The question here is at which strain along [1-100] under uniaxial stress the band gap of HfSiC2 (R3m) reaches 1.970 eV, within 0.004 eV. Calculations with HSE06@PBE in GPAW are used to answer it. The crystal structures had been relaxed with PBE before these calculations were run. Calculations can be run only at the following settings: 0, +0.5, +1 and +1.5 %.

The first run, at +1 %, gives 2.000 eV.

The value is too high, and a single run does not indicate the direction. A second run at +1.5 % therefore follows, and it gives 1.971 eV. With this result inside the tolerance, the search for 1.970 eV is complete after two runs.